# Screening crystals of space group R-3 for a required band gap

The task is to find which of 12 crystals of space group R-3 has a band gap of 3.77 eV, within 0.20 eV. The band gap is computed with r2SCAN in VASP, one candidate at a time.

For each candidate we already have the mean nearest-neighbour distance from previous calculations, as listed here:

| candidate | mean nearest-neighbour distance (Å) |
|---|---|
| V6WN7 | 2.0185 |
| RbSn2As3O12 | 1.7967 |
| TlMo6Se8 | 2.5776 |
| ScCu3Se3 | 2.4529 |
| Li2MgC2O6 | 1.4852 |
| ScAlO3 | 1.9193 |
| LiMnF3 | 1.9927 |
| HfWH2O6 | 1.5627 |
| La2ScFeO6 | 2.0964 |
| MnFeBi2O6 | 2.0368 |
| SnPbB2O6 | 1.5657 |
| LiBiF6 | 2.0055 |

In earlier results for crystals of space group R-3, candidates with a larger mean nearest-neighbour distance mostly showed a smaller band gap. That trend guides the selection here. The first candidate is ScAlO3, and its band gap comes out at 5.01 eV. Too high. We move to a crystal with a larger mean nearest-neighbour distance, namely La2ScFeO6 (2.0964 Å), which gives 1.45 eV. According to a straight line through the two most recent results, the target corresponds to a mean nearest-neighbour distance of about 1.9810 Å. The candidate closest to this value is LiMnF3, with 1.9927 Å, and it produces 3.80 eV. This is close enough to the target, and the search among the candidates ends here after three runs.